Out of 12 single layers, I wanted one whose ionisation energy came to 5.99 eV within 0.05 eV. I ran PBE0@PBE calculations in GPAW 26.7.0, one candidate after another. The structures were not relaxed in these runs, as that had already been done with PBE. The table below lists the band gap of each candidate, taken from earlier calculations.

| candidate | band gap (eV) |
|---|---|
| Ge4TeS3 | 2.376 |
| Bi3SbTe6 | 1.844 |
| Si5GeAs3P3 | 3.048 |
| BiSb5Te9 | 1.582 |
| BiSb5S9 | 1.749 |
| BiSb5Se9 | 1.511 |
| Mo3Te2Se4 | 2.435 |
| ZrHfPtS6 | 2.850 |
| AgBP2S6 | 3.035 |
| GaTe | 2.695 |
| Hf3Se2S4 | 2.442 |
| Al3Se2S | 3.430 |

Earlier results for single layers showed that those with a larger band gap mostly had a higher ionisation energy, so I used that to guide the choice.

1. First I calculated AgBP2S6. Its ionisation energy was 6.83 eV.
2. The result was above the target, so the next candidate needed a smaller band gap. I chose Ge4TeS3 (2.376 eV), which gave 5.12 eV.
3. From a linear estimate based on the last two results, the target corresponded to a band gap of roughly 2.711 eV. The closest remaining candidate was GaTe, at 2.695 eV, which gave 6.02 eV.

That matched the target of 5.99 eV within the tolerance, which made this crystal the answer.